At what strain along [001] under uniaxial stress does the uniaxial stress of Fe3Co3Ni5Pt (Pm) come to 4.0 GPa? A result within 0.4 GPa is accepted, and each run is made with PET-OMat-S in UPET 0.3.1. Only a limited set of settings is available for the calculations, namely -2.4, -1.2, +1.2 and +2.4 %.

First, the calculation is carried out at +1.2 %. The result is 2.0 GPa.
It is known that more stretching needs more tensile stress. With the current value too low, the setting is therefore moved to +2.4 %, and 3.9 GPa is obtained.
The required value, 4.0 GPa, is reproduced within the tolerance, and the search is concluded.